## Which biaxial strain in the (111) plane gives BaTiO3 (cubic perovskite) the wanted mean nearest-neighbour distance

We search for the biaxial strain in the (111) plane that brings the mean nearest-neighbour distance of BaTiO3 (cubic perovskite) to 2.187 Å, allowing 0.002 Å, using rSCAN in VASP 6.6.1. The setting can take the values -1.2, 0, +1.2 and +2.4 %, and runs at intermediate settings are not possible.

Starting from +1.2 %, the calculation returns 2.177 Å. So far the result is too low. It is known that stretching a crystal usually moves its atoms apart. This points to +2.4 % as the next setting, which yields 2.187 Å. This is within the tolerance, so the search stops here.